Calculations with AM05 in VASP are run on one candidate at a time to find which of 9 crystals of space group R-3m has a volume per atom of 19.01 Å³, within 0.60 Å³.

Before any calculation of the target property, the mean atomic mass of every candidate was already available, as listed below.

```
candidate   mean atomic mass (u)
BaHgO2                      92.5
AlAg                        67.4
CoPtO2                      71.5
Ti2AlC                      33.7
Y2In3N5                     59.2
Pb2SeS                     131.4
SnPbTe2                    145.3
Zn2GaIn3O8                  48.1
Y2Ga3N5                     45.7
```

Since earlier results for crystals of space group R-3m show that those with a higher mean atomic mass mostly also have a larger volume per atom, the mean atomic mass served as a guide in choosing the next candidate. The search starts with CoPtO2, whose volume per atom comes out at 10.06 Å³. Since the value lies below the target, the search moves to a higher mean atomic mass and takes Pb2SeS (131.4 u), which yields 27.30 Å³. The last two results, joined by a straight line, point to a mean atomic mass of about 102.6 u. Since BaHgO2 comes nearest among those left, with 92.5 u, it is calculated next and gives 24.26 Å³. The search therefore closed without finding a suitable crystal. Both the rule that guided it and the values obtained so far suggest a mean atomic mass between 71.5 u and 92.5 u, yet none of the candidates still untried lies within those bounds. The value for BaHgO2, 24.26 Å³, was the closest one reached.